At which share of Si replaced by Ge does the formation energy of Si2Sn (C2/m) come to 0.060 eV/atom, within 0.004 eV/atom? This was determined from PBE calculations in GPAW. Only the settings 0, 25, 50, 75 and 100 % are accessible in the present set of runs.

Starting from 25 %, we obtain 0.094 eV/atom. To establish a direction after this too-high value, we calculated at 0 %, obtaining 0.102 eV/atom.

Because the previous step led away from the target, we tried 75 % instead, which yields 0.059 eV/atom. No further settings were tried, as this value falls within the tolerance. The search thus required three runs.

For completeness, the table below gives every run described above in chronological order.

| share replaced (%) | formation energy (eV/atom) |
|---|---|
| 25 | 0.094 |
| 0 | 0.102 |
| 75 | 0.059 |